## Target in-plane stress of ZrHfNb2N4 (Pmm2) and the corresponding biaxial strain in the (001) plane

For ZrHfNb2N4 (Pmm2), the biaxial strain in the (001) plane that brings the in-plane stress to 7.45 GPa within 1.00 GPa was sought through calculations with PET-OMat-S in UPET. No settings other than -2, -1, +1 and +2 % can be used in the calculations.

The calculation at +2 %, the first of the series, gave 10.08 GPa.
The result up to this point was too high. This, together with the fact that more stretching needs more tensile stress, led to -1 % being calculated next, and -5.76 GPa was obtained.
The results at -1 % and +2 % bracket the target. At +1 %, between them, 5.31 GPa was obtained.
Between +1 % and +2 %, two neighbouring settings, the target of 7.45 GPa is passed, but neither result lies within the tolerance. The nearer one belongs to +1 % and amounts to 5.31 GPa. On a straight line between the two, the target would be reached at about +1.4 %.

A complete list of the runs, arranged in order of execution, is given in the following table.

| strain (%) | in-plane stress (GPa) |
|---|---|
| 2 | 10.08 |
| -1 | -5.76 |
| 1 | 5.31 |